Among 14 crystals of space group C2/m, the aim is to find one whose Debye temperature is 132 K, within 20 K. Each candidate is calculated in turn with MACE-MPA-0 using MACE 0.3.16.

Earlier calculations give the mean nearest-neighbour distance of each candidate, as listed below.

```
candidate    mean nearest-neighbour distance (Å)
IrRu3O8                                   1.9786
TiAl6W                                    2.6403
ThBaTe4                                   3.1914
TlAg3Se2                                  2.7681
Y3Sc2AlN6                                 2.2486
ZrTiCo4Si4                                2.3506
FeNiW4B4                                  2.1000
Fe3Ni2AgPt6                               2.6682
LaYRu4As4                                 2.5976
TiZnO3                                    1.8730
ZnSnO2                                    2.1313
Co3Ni3Pt2                                 2.5766
Mg4ZnO5                                   2.1255
W3Mo4                                     2.7362
```

For crystals of space group C2/m, earlier results suggest that the Debye temperature is mostly lower where the mean nearest-neighbour distance is larger. The choice of candidates follows this trend.

The calculation for Mg4ZnO5, the first candidate, gives 759 K.

Too high, so ThBaTe4 is tried next, with a larger mean nearest-neighbour distance of 3.1914 Å. Its result is 136 K.

That matches the target of 132 K, and the search stops with this crystal.